## Strain along [100] under uniaxial stress required for a specified uniaxial stress in Si2GeSn (Cm)

At which strain along [100] under uniaxial stress does the uniaxial stress of Si2GeSn (Cm) come to −0.3 GPa, within 0.1 GPa? Calculations with MACE-MPA-0 in MACE 0.3.16 answer this. The set of permitted settings is -1, -0.5, +0.5 and +1 %. Runs outside this set are not possible.

The first run, at −1 %, gives −0.6 GPa. Value so far: too low. Known behaviour: more stretching needs more tensile stress. Next setting: +0.5 %, result 0.3 GPa. The last two runs, joined by a straight line, give an estimate of about −0.50 %. The next run is at −0.5 %, the nearest setting available, and gives −0.3 GPa. The target of −0.3 GPa is met within tolerance, and the search stops here.